The question here is which strain along [110] under uniaxial stress gives TaAl3 (I4/mmm) a density of 7.231 g/cm³, within 0.010 g/cm³. It is answered by a series of LDA calculations in SIESTA. Calculations are available only at the settings -2, -1, 0, +1 and +2 %.

Starting at 0 %, the calculation produces 7.182 g/cm³. The value so far is too low. Since stretching a crystal usually lowers its density, the next run used -1 %, which gave 7.236 g/cm³. That result is within the tolerance, and the search is complete after two runs. Exactly 7.231 g/cm³ would correspond, by interpolation between the runs, to about -0.91 %.